Which pressure gives HfNb3N4 (R-3m) a volume per atom of 10.698 Å³, within 0.020 Å³? Runs with PET-MAD-S 1.6 in UPET settle this. Calculations can only be run at the following settings: 0, 2, 4, 6 and 8 GPa.

Run 1 at 6 GPa: 10.762 Å³. At present the value is too high. It is known that pressure lowers the volume per atom, so the search moves to 8 GPa. This gives 10.687 Å³. That lies within the tolerance, and the search is complete after two runs. By interpolation, the setting for exactly 10.698 Å³ is about 7.71 GPa.